Among 13 crystals that contain aluminium, we look for an effective electron mass of 0.31 mₑ within 0.02 mₑ. Candidates are run one after another with r2SCAN in VASP. From earlier calculations, the band gap of every candidate is already known:

| candidate | structure | band gap (eV) |
|---|---|---|
| BaAl2B2O7 | R32 | 5.3 |
| Al3Ga2In3As2P6 | P1 | 1.5 |
| AlSbO3 | cubic perovskite | 1.4 |
| AlGaO3 | R-3c | 3.7 |
| AlIn3O6 | R32 | 2.4 |
| ScAl3In2N6 | P3m1 | 1.1 |
| Al2AsP | R3m | 1.7 |
| AlGa2As2P | Pm | 1.7 |
| LaLuScAlO6 | R3 | 4.4 |
| Al2In3BN6 | P3m1 | 1.0 |
| Al3InAg4Te8 | C2 | 1.3 |
| Al4Cu4Se7S | Imm2 | 1.3 |
| Al2Ga3InAs5P | Cm | 1.1 |

Guiding the search is a trend seen earlier in crystals that contain aluminium, whose members with a larger band gap mostly show a larger effective electron mass. For AlGaO3, the first candidate, the result is 0.34 mₑ. With the result too high, we turn to Al2AsP, which has a smaller band gap (1.7 eV). Result: 0.32 mₑ. With this result, the crystal that was looked for is found after two runs.